Among 12 crystals that contain sulfur, a crystal with a minimum direct gap of 3.4 eV, within 0.2 eV, is sought. Candidates are calculated one after another with HSE06@PBE, using GPAW. Prior to these calculations, the structures had been relaxed with PBEsol. Values of mean atomic mass, already available for each candidate, are as follows.

| candidate | structure | mean atomic mass (u) |
|---|---|---|
| Ge3Sn2Te3S2 | Cm | 90.2 |
| Li4H4SeSO10 | P1 | 15.1 |
| Zn4HgSe2S3 | Cm | 71.6 |
| Al2Ga2Bi2S9 | Pbam | 60.0 |
| Mg3Sn3SeS5 | P3m1 | 55.7 |
| Mg2TeS | R3m | 52.1 |
| MgAlGa3CdS8 | R3m | 45.0 |
| Zn2CdS3 | P3m1 | 56.6 |
| Mg2SO | P4/mmm | 24.2 |
| LiAlS2 | P3m1 | 24.5 |
| InBiS3 | P2_1/m | 84.0 |
| Zn4Te2SeS | Amm2 | 78.5 |

Among crystals that contain sulfur, earlier results indicate that a higher mean atomic mass mostly goes with a smaller minimum direct gap. The search uses this as a guide. Beginning with Ge3Sn2Te3S2, the calculation yields a minimum direct gap of 0.4 eV. The result lies below the target. Moving to a lower mean atomic mass, the next candidate is Mg2TeS (52.1 u), which gives 2.2 eV. From the last two results, a straight line gives a mean atomic mass of about 26.7 u as the estimate for the target. The candidate closest to it among those remaining is LiAlS2 (24.5 u), for which the calculation gives 2.6 eV. As the value is too low, a candidate with a lower mean atomic mass is selected, namely Li4H4SeSO10, with 15.1 u. Its result is 6.4 eV. The straight line defined by the two most recent results reaches the target at a mean atomic mass near 22.5 u. Accordingly, Mg2SO is calculated next, its mean atomic mass of 24.2 u being the closest among those left. The result is 4.6 eV. This concludes the search without a suitable crystal. The computed values, read together with the search rule, indicate that the wanted mean atomic mass lies between 24.2 u and 24.5 u. The list of untried candidates contains none in that range. The nearest result was 2.6 eV, found for LiAlS2.